I looked for a mean nearest-neighbour distance of 2.429 Å, within 0.020 Å, among 13 crystals of space group P-4m2. Each candidate was calculated in turn, using PBEsol in VASP.

Here are the candidates with their known mean atomic masses:

| candidate | mean atomic mass (u) |
|---|---|
| V3Fe3Co2 | 55 |
| Al3BSb4 | 72 |
| Nb5Ga2W | 98 |
| Ba3Zr3In2C2 | 94 |
| Mg4TeSeS2 | 46 |
| Zr2InBiTe2 | 127 |
| TiMoS4 | 45 |
| Ti2CuSb3 | 87 |
| Li4AgAuSb2 | 72 |
| MgHgSe2 | 96 |
| KNbCuN2 | 45 |
| FeCoNi3Pt3 | 110 |
| Al3AuAs2Se2 | 73 |

I chose by mean atomic mass. In earlier results for crystals of space group P-4m2, crystals with a higher mean atomic mass mostly have a larger mean nearest-neighbour distance.

I started with FeCoNi3Pt3, which gave 2.558 Å. The value was too high, so the next candidate needed a lower mean atomic mass. Ba3Zr3In2C2 has 94 u. Its result was 2.612 Å. The rule of thumb failed for Ba3Zr3In2C2. Its result moved away from the target, so mean atomic mass doesn't decide everything. The search went on. A value above the target calls for a lower mean atomic mass. The choice is Al3BSb4, whose mean atomic mass is 72 u, and its result is 2.549 Å. Too high. Next was Mg4TeSeS2, with a lower mean atomic mass of 46 u. The result was 2.522 Å. That is too high, so I picked a crystal with a lower mean atomic mass: TiMoS4, at 45 u. It gave 2.431 Å. That matches 2.429 Å within the tolerance. This is the one. It took five runs.